Picking from crystals that contain arsenic a crystal with the right effective hole mass

Here is the search for an effective hole mass of 0.072 mₑ, within 0.010 mₑ, among 13 crystals that contain arsenic. The effective hole mass was calculated for one candidate at a time, with PBEsol in VASP.

Here are the band gaps of the candidates, as known from previous calculations:

\begin{tabular}{lr}
\hline
candidate & band gap (eV) \\
\hline
Al3Ga2InAs2P4 (P1) & 1.283 \\
Ga5As4P (R3m) & 0.621 \\
MgCdSi2As4 (I-4) & 1.101 \\
Sr2Ca2As2O (Cmm2) & 1.114 \\
Al3InSb2As2 (P-4m2) & 0.820 \\
Al2GaBAs4 (Pmm2) & 0.660 \\
Ga5InAs5P (P1) & 0.325 \\
YAlAsP (R3m) & 1.345 \\
Al2InSbAs2 (I-4m2) & 0.617 \\
B4AsP3 (R3m) & 0.935 \\
AlIn3AsP3 (P3m1) & 0.573 \\
B3SbAsP (Imm2) & 0.429 \\
AlGa5As6 (Pm) & 0.600 \\
\hline
\end{tabular}

Past results for crystals that contain arsenic show the band gap and effective hole mass rising together for the most part, with a larger band gap generally meaning a larger effective hole mass. That shaped the order of the search. The search began with Al2GaBAs4, giving 0.190 mₑ. That is too high, so the next candidate had a smaller band gap: Ga5InAs5P, at 0.325 eV. It gave 0.072 mₑ. This crystal fits the target, so no further candidates needed checking.